This section searches 16 crystals of three elements for one whose bulk modulus is 173.68 GPa, within 6.00 GPa. Each candidate is calculated in turn with PET-OMAD-S+D3(BJ) in UPET. Earlier calculations give the following mean nearest-neighbour distance for each of the candidates.

<table>
<tr><th>candidate</th><th>structure</th><th>mean nearest-neighbour distance (Å)</th></tr>
<tr><td>ZrSi5C6</td><td>P31m</td><td>1.886</td></tr>
<tr><td>SiGe5N8</td><td>I-4</td><td>1.799</td></tr>
<tr><td>Al5InP6</td><td>Cm</td><td>2.356</td></tr>
<tr><td>Cd6SeS5</td><td>P-4m2</td><td>2.510</td></tr>
<tr><td>Sc5AlN6</td><td>P-6m2</td><td>2.086</td></tr>
<tr><td>Cu4Br3Cl</td><td>P-43m</td><td>2.310</td></tr>
<tr><td>In2BN3</td><td>Cmc2_1</td><td>1.769</td></tr>
<tr><td>Hf2Si3C5</td><td>P3m1</td><td>1.942</td></tr>
<tr><td>Zn4CdS5</td><td>R3m</td><td>2.313</td></tr>
<tr><td>GaInSb2</td><td>F-43m</td><td>2.672</td></tr>
<tr><td>BaHfS3</td><td>P4mm</td><td>2.649</td></tr>
<tr><td>Cd4Te3Se</td><td>Pmm2</td><td>2.693</td></tr>
<tr><td>BaSeS</td><td>Cc</td><td>2.578</td></tr>
<tr><td>ZnCd3Se4</td><td>Pc</td><td>2.510</td></tr>
<tr><td>Zn2PCl</td><td>P3m1</td><td>2.309</td></tr>
<tr><td>AlGa2As3</td><td>P3m1</td><td>2.428</td></tr>
</table>

Since earlier results for crystals of three elements show that those with a larger mean nearest-neighbour distance mostly have a lower bulk modulus, the mean nearest-neighbour distance of each candidate offered a guide to where its bulk modulus would lie. SiGe5N8 is calculated first. Its bulk modulus is 204.04 GPa. The result is too high. Turning to a larger mean nearest-neighbour distance, the next candidate is Hf2Si3C5 (1.942 Å), which gives 181.67 GPa. A straight line through the last two results puts the target at a mean nearest-neighbour distance of about 1.993 Å. Of the candidates left, Sc5AlN6 comes nearest (2.086 Å), and it gives 175.74 GPa. The crystal therefore meets the condition, and no further candidates need to be checked.